### Searching among crystals of space group P3m1 for a target basal-plane lattice thermal conductivity at 300 K

The aim is to find which of 15 crystals of space group P3m1 has a basal-plane lattice thermal conductivity at 300 K of 54 W/(m K), within 2 W/(m K). The basal-plane lattice thermal conductivity at 300 K is calculated for one candidate at a time with PBEsol in VASP. Earlier calculations provide the transverse speed of sound of each candidate, as listed below.

| candidate | transverse speed of sound (km/s) |
|---|---|
| Ga2InP3 | 3.144 |
| GaAlP2 | 3.838 |
| Cd2SeS | 1.740 |
| Cd2HgSe3 | 1.510 |
| ScAlAs2 | 1.863 |
| MgCdTe2 | 1.599 |
| AlInAsP | 2.805 |
| Si3Ge | 4.308 |
| ZnCd2S3 | 2.103 |
| Al2GaInSb4 | 2.266 |
| Al3As2P | 3.553 |
| Zn2TeS | 2.288 |
| Al3SbAsP | 3.201 |
| Al3Ga3Sb5As | 2.494 |
| SrMg2AsP | 3.428 |

For crystals of space group P3m1, earlier results show that a higher transverse speed of sound mostly goes with a higher basal-plane lattice thermal conductivity at 300 K, and the choice of candidates followed this trend.

We start with Al2GaInSb4, which gives a basal-plane lattice thermal conductivity at 300 K of 13 W/(m K). The result is below the target, so we choose a crystal with a higher transverse speed of sound, namely GaAlP2 (3.838 km/s). It gives 53 W/(m K). The result matches the target of 54 W/(m K) within the tolerance, so this crystal is the one sought.